# Surface energy among films with (100) faces

We look for a surface energy of 0.37 J/m², within 0.08 J/m², among 11 films with (100) faces. Each candidate gets its own LDA calculation in SIESTA 5.4.2. For each candidate, the mean nearest-neighbour distance is known from earlier calculations. The table shows these values.

```json
[
  {"candidate": "BaNiS2(100)", "crystal structure": "P4/nmm", "film": "10.8 Å", "mean nearest-neighbour distance (Å)": 2.428},
  {"candidate": "SnPbTeSe(100)", "crystal structure": "P4/nmm", "film": "6.6 Å", "mean nearest-neighbour distance (Å)": 2.820},
  {"candidate": "InNiAg(100)", "crystal structure": "I4mm", "film": "7.9 Å", "mean nearest-neighbour distance (Å)": 2.566},
  {"candidate": "PdSi(100)", "crystal structure": "P4/nmm", "film": "13.6 Å", "mean nearest-neighbour distance (Å)": 2.422},
  {"candidate": "GaInTeS(100)", "crystal structure": "Pmn2_1", "film": "4.1 Å", "mean nearest-neighbour distance (Å)": 2.574},
  {"candidate": "NbNi3(100)", "crystal structure": "Pmmn", "film": "4.2 Å", "mean nearest-neighbour distance (Å)": 2.407},
  {"candidate": "HfO2(100)", "crystal structure": "P4_2/nmc", "film": "5.3 Å", "mean nearest-neighbour distance (Å)": 2.068},
  {"candidate": "Y3Au2(100)", "crystal structure": "P4/mbm", "film": "4.0 Å", "mean nearest-neighbour distance (Å)": 2.834},
  {"candidate": "Ca2SnO4(100)", "crystal structure": "Pbam", "film": "8.6 Å", "mean nearest-neighbour distance (Å)": 2.122},
  {"candidate": "Sc2Ni2Sn(100)", "crystal structure": "P4/mbm", "film": "7.0 Å", "mean nearest-neighbour distance (Å)": 2.507},
  {"candidate": "WO2(100)", "crystal structure": "rutile", "film": "9.9 Å", "mean nearest-neighbour distance (Å)": 1.923}
]
```

For films with (100) faces, mean nearest-neighbour distance and surface energy mostly move in opposite directions in earlier results. A larger mean nearest-neighbour distance thus points to a lower surface energy. This rule is limited to films with (100) faces.

1. The first candidate is WO2(100). Its surface energy comes out at 2.32 J/m².
2. The result is above the target, so we pick a crystal with a larger mean nearest-neighbour distance. This is GaInTeS(100), with 2.574 Å. It yields 0.27 J/m².
3. A straight line through the last two results puts the target at a mean nearest-neighbour distance of about 2.542 Å. Of the remaining candidates, InNiAg(100) comes nearest, at 2.566 Å. It gives 1.66 J/m².

The search ends without a match. The results so far and the search rule place the wanted mean nearest-neighbour distance between 2.566 Å and 2.574 Å. None of the untried candidates falls in that range. The closest result was 0.27 J/m², for GaInTeS(100).